At which biaxial strain in the (0001) plane does the mean nearest-neighbour distance of TlBiS2 (R-3m) reach 2.975 Å, within 0.001 Å? Calculations with PBE in CP2K answer this. Runs could be performed at -0.75, 0, +0.75 and +1.5 % and at no other settings.

A first calculation at +1.5 % gives 2.982 Å. The value so far was too high. Since stretching a crystal usually moves its atoms apart, the next run moved to +0.75 %, which gave 2.975 Å. That result is within the tolerance, and no further runs were needed.